# Required biaxial strain in the (11-20) plane for a target band gap in LuYO3 (P3m1)

The band gap of LuYO3 (P3m1) depends on the biaxial strain in the (11-20) plane. Target: 4.365 eV, tolerance 0.003 eV. Each run is a PBE calculation in Quantum ESPRESSO 7.5. The calculations cover -2, -1, 0, +1 and +2 %. No other settings are available.

The first run is at 0 %. It gives 4.302 eV. Too low, and one point cannot show the trend. Second run at -2 %: 4.367 eV. The result is close enough to 4.365 eV. The search ends here, after two runs. An exact 4.365 eV would fall near -1.94 %, interpolated between runs.